Question: which of 11 films with (110) faces reaches an ionisation energy of 4.76 eV, within 0.20 eV? Candidates are taken one by one and calculated with HSE06 in VASP. Before these calculations, the structures had been relaxed with r2SCAN.

For each candidate, the band gap is already available from earlier work. The table lists them.

```
candidate,crystal structure,film,band gap (eV)
Mg2C(110),antifluorite,15.3 Å,1.3
GaSb(110),zinc blende,8.6 Å,1.2
GeO2(110),rutile,15.6 Å,3.4
CsNa2Bi(110),Heusler,11.5 Å,0.5
BeSnSb2(110),I-42d,19.2 Å,0.5
YPtSb(110),half-Heusler,13.8 Å,0.2
AlP(110),zinc blende,17.4 Å,1.9
YN(110),rock salt,8.6 Å,0.7
TiSnS4(110),Imma,5.0 Å,1.8
NiAsO4(110),I4_1md,13.2 Å,1.3
InCuSe2(110),I-42d,6.1 Å,1.6
```

For films with (110) faces, earlier results suggest that band gap and ionisation energy rise together: a larger band gap usually means a higher ionisation energy. This is how the candidates are chosen.

Candidate 1 is GeO2(110). The calculation gives 9.02 eV.

Above the target. Next is InCuSe2(110), with a band gap of 1.6 eV, which is smaller. The calculation gives 5.83 eV.

Through the last two results a straight line suggests a band gap near 1.0 eV. GaSb(110), at 1.2 eV, is the nearest of the remaining candidates and gives 4.92 eV.

So this crystal meets the target 4.76 eV, and no further candidates need to be checked.